I look for a minimum direct gap of 1.7 eV, within 0.1 eV, among 13 crystals that contain tin. Each candidate is calculated separately with PBE in VASP.

From previous calculations, the candidates have the following formation energies:

| candidate | structure | formation energy (eV/atom) |
|---|---|---|
| TiSn2N4 | I-42d | -0.184 |
| CdSn2S3 | P-3m1 | -0.424 |
| Ge3Sn3N8 | Imm2 | 0.220 |
| K2Sn2SbAs | P3m1 | -0.361 |
| SnSiO4 | P-3m1 | -1.840 |
| Zr3Sn3N8 | R-3m | -0.573 |
| Ge2SnS3 | Cm | -0.283 |
| CaZr2SnS6 | P4/mmm | -1.124 |
| Sr2SnPbO6 | C2/m | -1.963 |
| LiLaSn2O6 | I-42m | -2.064 |
| ZrHfSn2S8 | C2/m | -0.900 |
| HfSn3O8 | P2/m | -2.118 |
| Mg2TiSnO6 | Pmm2 | -2.252 |

For crystals that contain tin, I know from earlier results that the minimum direct gap is mostly smaller when the formation energy is higher. I pick candidates accordingly. I begin with CdSn2S3 and get a minimum direct gap of 0.3 eV. Below target. The next choice is Mg2TiSnO6, with a lower formation energy of -2.252 eV/atom, giving 2.3 eV. A straight line through the last two results puts the target at a formation energy of about -1.704 eV/atom. Of those left, SnSiO4 comes nearest, at -1.840 eV/atom. It gives 1.7 eV. So this is the one, and I stop here.